Using PBE in VASP, we look for a crystal with a density of states near the Fermi level of 0.815 states/eV per atom, within 0.030 states/eV per atom, among 14 films that contain nickel. The candidates are calculated one by one. The following table shows the mean nearest-neighbour distance for all candidates, known from earlier calculations.

\begin{tabular}{lrrr}
\hline
candidate & crystal structure & film & mean nearest-neighbour distance (Å) \\
\hline
NiGe(100) & Pnma & 10.8 Å & 2.3757 \\
VNi2(110) & Immm & 10.3 Å & 2.4591 \\
Ta2Ni(101) & I4/mcm & 7.7 Å & 2.5353 \\
NiPdSi2(010) & Pmc2\_1 & 5.9 Å & 2.3536 \\
Al2FeNi3(110) & – & 12 Å, Fe at the surface & 2.4671 \\
TiNiSi4(11-20) & R-3m & 5.5 Å & 2.3486 \\
Al2Ni7S6(10-11) & – & 12 Å, Al at the surface & 2.2379 \\
AlCoNi(110) & half-Heusler & 5.8 Å & 2.3129 \\
NiAgRu2(101) & – & 8 Å, Ag at the surface & 2.5527 \\
VNi2Cu3(111) & – & 13 Å, V at the surface & 2.3575 \\
LaNi2B2C(100) & I4/mmm & 3.8 Å & 1.8276 \\
NiIrSi2(010) & Pmc2\_1 & 12.0 Å & 2.3289 \\
Ni2Cu3(001) & Immm & 19.0 Å & 2.4735 \\
Co2NiSi6(10-10) & P-3m1 & 9.8 Å & 2.2982 \\
\hline
\end{tabular}

Earlier results for films that contain nickel show that those with a larger mean nearest-neighbour distance mostly have a higher density of states near the Fermi level. We use this to guide the choice.

We start with VNi2(110). Its density of states near the Fermi level is 0.977 states/eV per atom.

The result is above the target. We therefore pick a crystal with a smaller mean nearest-neighbour distance, VNi2Cu3(111) (2.3575 Å), and get 0.809 states/eV per atom.

The result is within the tolerance, and this crystal is the one the search was after.